# The Young's modulus of crystals that contain gallium and a search for a chosen value

In this part I wanted to find out which of 15 crystals that contain gallium has a Young's modulus of 197 GPa, within 10 GPa. I calculated the Young's modulus for one candidate at a time with PBE in the unnamed plane-wave code. The following table shows the volume per atom of the candidates, as known from earlier calculations.

```
candidate,volume per atom (Å³)
AlGaSbAs (R3m),26.7
GaIn4P5 (R3m),25.3
GaN (P6_3/mmc),11.7
Ga2CdSe4 (I-4),27.0
GaInCdSe4 (I-4),28.4
Al2Ga2SbAs2P (P2),24.4
Al2GaIn3N6 (C2/m),10.9
GaAuAsCl (I2_12_12_1),27.9
GaInS3 (R-3),20.8
GaAuGeSe4 (I-4),25.9
Ga3As2P (I-4m2),22.7
MgGa2Sb2 (R-3m),26.9
Sc3GaN4 (R-3m),11.0
Sc3GaN4 (I4/mmm),11.1
Lu2Ga8Cu (P4/mmm),18.3
```

Among crystals that contain gallium, a larger volume per atom mostly goes with a lower Young's modulus, according to earlier results. This helped me decide which candidate to try.

My first calculation was for Sc3GaN4 (I4/mmm), with a result of 329 GPa.

Since the result was above the target, I moved to a larger volume per atom and tried GaInS3 (20.8 Å³), which gave 67 GPa.

The value was too low. I therefore picked GaN, with a smaller volume per atom of 11.7 Å³, and got 202 GPa.

This crystal is the one I was looking for, so the search ended there.